With PET-OMAD-S+D3(BJ) in UPET, 10 crystals of space group P3m1 are calculated one at a time until a density within 0.100 g/cm³ of 4.262 g/cm³ is found. For each candidate the mean atomic mass is known in advance. The table gives these values.

| candidate | mean atomic mass (u) |
|---|---|
| Sc2AlGaN4 | 30.3 |
| Mo2TeSe3 | 92.7 |
| Cd3Te2S | 104.1 |
| Al3GaTe2SeS | 64.6 |
| GaIn2N3 | 56.9 |
| Al3AsP2 | 36.3 |
| Mg2HgTe2Se | 97.2 |
| Cd3HgTe4 | 131.0 |
| LaYO3 | 55.2 |
| AlGa3SbP3 | 56.4 |

The choice is guided by earlier results for crystals of space group P3m1: in most of them, a higher mean atomic mass is accompanied by a higher density.

The first candidate is Sc2AlGaN4, and its density comes out at 4.114 g/cm³. Too low. Moving to a higher mean atomic mass, the search takes Al3AsP2, whose mean atomic mass is 36.3 u, and obtains 2.912 g/cm³. The outcome for Al3AsP2 runs counter to the expected tendency. Clearly more than the mean atomic mass matters here. The search is continued. Since the value lies below the target, Al3GaTe2SeS is chosen for its higher mean atomic mass of 64.6 u. Its result is 4.279 g/cm³. The crystal sought has thus been found, and the search is complete.